The aim was to find the share of Te replaced by Se that brings the lattice parameter c of ZrTe (NiAs type) to 7.484 Å, within 0.020 Å. I calculated it with HISS+SOC in the unnamed plane-wave code. Calculations are possible at 0, 33.3, 50, 83.3 and 100 % only, and at no other setting.

I started at 33.3 %, which gives 7.683 Å.

This is above the target. To learn which way to go, I made a second run at 50 % and obtained 7.614 Å.

Taking the last two runs and joining them by a straight line gives about 81 % for the target. Running 83.3 %, the closest available, gives 7.474 Å.

I accepted this value, since it lies within the tolerance, and made no further runs.